Screening crystals of space group P-6 by net spin moment per atom

Which of these 11 crystals of space group P-6 has a net spin moment per atom of 0.7 μB, to within 0.1 μB? We find out by calculating candidates one after another with PBE+U in VASP 6.6.1. Here is the volume per atom of each candidate, taken from earlier calculations:

```
candidate     volume per atom (Å³)
EuPb6Br2F12                   18.5
Eu2Ni9Cu3P7                   13.2
Gd2Ni12As7                    13.9
Eu2Os12As7                    16.4
Gd2Fe12Si7                    13.0
Gd5Ni6Pd3As7                  17.5
BaSr2Ni6O12                   11.4
Eu2Co3Cu9As7                  15.3
Gd3Ga3CoPd2                   19.7
Eu2Ni12SiP6                   12.8
Eu7BrClF12                    17.1
```

Earlier work on crystals of space group P-6 gives a useful rule of thumb: larger volume per atom, mostly larger net spin moment per atom. That is what steers the next pick.

1. The first candidate is BaSr2Ni6O12, and its net spin moment per atom comes out at 0.3 μB.
2. We fell short, so the next pick has a larger volume per atom. That is Eu2Ni12SiP6, with 12.8 Å³, giving 0.0 μB.
3. The result for Eu2Ni12SiP6 goes the opposite way from what the rule of thumb suggests. Clearly more than volume per atom is at play here. We keep going. Since the value is too low, we try Eu2Co3Cu9As7, which has a larger volume per atom of 15.3 Å³. Result: 0.7 μB.

So this is the one, and the search ends here.